# Finding a target longitudinal speed of sound among crystals of three elements

The goal is a crystal with a longitudinal speed of sound of 5.11 km/s. A deviation of up to 0.20 km/s is accepted. There are 11 crystals of three elements to choose from. We calculate them one by one with PET-OMat-S in UPET.

The table below gives the known mean atomic mass of each candidate.

| candidate | structure | mean atomic mass (u) |
|---|---|---|
| BaPt2B2 | I4/mmm | 109.8 |
| GaIr2Ge | P2_1/c | 131.7 |
| HfGeO4 | Pmn2_1 | 52.5 |
| MnFeCo2 | P4/mmm | 57.2 |
| CdSnP2 | P3m1 | 73.3 |
| ScNbC2 | R-3m | 40.5 |
| Co3Ni4Ge4 | P3m1 | 63.8 |
| FeNi6Pt | Cmcm | 75.4 |
| GdYP2 | R-3m | 77.0 |
| ZrTi5N6 | C2/m | 34.6 |
| Ga2Se2S | Imm2 | 65.9 |

Earlier results for crystals of three elements show that those with a higher mean atomic mass mostly have a lower longitudinal speed of sound. This guides the choice of candidate. First comes ZrTi5N6. Its result is 8.92 km/s. The result is too high. We turn to a higher mean atomic mass and choose BaPt2B2 (109.8 u). It yields 4.16 km/s. This lies below the target. We therefore try GdYP2, whose mean atomic mass is lower, at 77.0 u. Its result is 5.18 km/s. This meets the target of 5.11 km/s, so the search ends here.